This search looks for the strain along [001] under uniaxial stress at which the mean nearest-neighbour distance of SrFeCO2 (P4/mmm) equals 2.049 Å, to within 0.002 Å. All runs are done with PBEsol in GPAW 26.7.0. Runs can only be done at -4.5, -3, -1.5 and 0 %.

At 0 %, the first value is 2.059 Å.

So far the result is too high. It is known that stretching a crystal usually moves its atoms apart. This points to -1.5 % as the next setting, which gives 2.048 Å.

The target is met at -1.5 %, where the value is 2.048 Å. The search needed two runs.